### Identification of a crystal with a specified band gap among crystals that contain zinc

Among 16 crystals that contain zinc, the one with a band gap of 2.12 eV, within 0.10 eV, is sought. The band gap is calculated with revTPSS in VASP 6.6.1 for one candidate at a time. The crystal structures used here had been relaxed beforehand with r2SCAN. For all candidates, the mean atomic mass is available in advance, as listed below.

| candidate | structure | mean atomic mass (u) |
|---|---|---|
| Mg2ZnO3 | P-3m1 | 27 |
| Zn2PbSbP | P4mm | 98 |
| MgZnSiGeO6 | Cc | 29 |
| Mg5Zn3Se4S4 | Cm | 48 |
| MgZn2 | C2/c | 52 |
| ZnCd5Te6 | C2/m | 116 |
| ZnPb2Te2Se | P3m1 | 136 |
| Zn4Hg2Te4SeS | C2 | 107 |
| Ba4ZnCu2HgO8 | I4/mmm | 67 |
| ZnSiCl6 | P-3 | 38 |
| ZnCdSn2O6 | R3 | 51 |
| Zn3Hg5Se4S4 | Cm | 103 |
| ZnCd2Te3 | Imm2 | 112 |
| LaZn3SiPb | P6_3/mmc | 95 |
| ZnS | R3m | 49 |
| ZnCd2Se2S | Cm | 80 |

The choice of candidates is guided by earlier results for crystals that contain zinc, in which a higher mean atomic mass mostly goes with a smaller band gap.

1. The calculation of Zn4Hg2Te4SeS is carried out first and gives 0.39 eV.
2. This result is below the target, so a crystal with a lower mean atomic mass is taken next: MgZn2, whose mean atomic mass is 52 u. It gives 0.00 eV.
3. The result for MgZn2 moved away from the target, contrary to the rule of thumb, which shows that the mean atomic mass is not the only factor. The search is continued. A lower mean atomic mass is sought in the next candidate because the last result lies below the target. This leads to Mg2ZnO3, with 27 u, which gives 3.16 eV.
4. From the last two results, a linear estimate points to a mean atomic mass of roughly 35 u. Among those left, ZnSiCl6 is closest with 38 u. It returns 2.06 eV.

Since 2.06 eV, obtained for ZnSiCl6, is within the accepted tolerance, ZnSiCl6 is taken as the result of the search.